## Search over strain along [0001] under uniaxial stress for a target minimum direct gap in BN (P6_3/mmc)

Using non-SCC DFTB+LJ in DFTB+ 25.1, the strain along [0001] under uniaxial stress is varied until the minimum direct gap of BN (P6_3/mmc) lies within 0.006 eV of 3.461 eV. Before these calculations, all structures were relaxed with rev-vdW-DF2. The available settings were limited to -1.5, -0.75, 0, +0.75 and +1.5 %.

Starting at 0 %, the calculation gives 3.401 eV.

Since the value is below the target and a single run gives no direction, a second run follows at −1.5 %, giving 3.336 eV.

A straight line through the last two runs reaches the target at about +1.38 %. The nearest available setting is +1.5 %, which gives 3.460 eV.

This is within the tolerance, and the search ends after three runs.